We require a crystal, from 12 crystals of space group P6/mmm, whose density is 3.9 g/cm³ (tolerance 0.2 g/cm³). Each candidate is calculated in turn with VASP 6.6.1 at the PBE level. The mean atomic mass of each candidate is already known and is listed below.

| candidate | mean atomic mass (u) |
|---|---|
| HgSe2 | 119.51 |
| Ba2ReTe4 | 138.75 |
| Be3CdS2 | 33.93 |
| LaPSe4 | 80.96 |
| Al6Pt | 51.00 |
| NaW | 103.42 |
| Sc2GaN3 | 33.61 |
| Zn2SnN2 | 55.50 |
| AgB2 | 43.16 |
| La5O | 118.42 |
| SrC8 | 20.41 |
| Sc2GaSbAs2 | 71.87 |

Earlier results for crystals of space group P6/mmm show that those with a higher mean atomic mass mostly have a higher density. This guides the choice of candidates.

HgSe2 was calculated first and gives 7.8 g/cm³.

The value exceeds the target. We therefore moved to Be3CdS2, whose mean atomic mass is lower at 33.93 u, and obtained 4.0 g/cm³.

This crystal fits the target, and the search stops here.